Here the goal is an elastic constant C11 of 406 GPa for ZrO2 (P4_2/nmc), within 6 GPa, and the setting to vary is pressure. All runs use PBEsol in VASP. As for the grid, it covers 0, 5, 10, 15 and 20 GPa and nothing in between, since no other settings could be run.

The first run, at 15 GPa, gives 459 GPa.

That is too high, and one run doesn't show which way to go, so the second run is at 20 GPa. It gives 483 GPa.

Linearly, the last two runs point to about 4.0 GPa. I used 5 GPa, the nearest setting, and got 404 GPa.

Close enough: the result is within tolerance, and three runs were needed in total.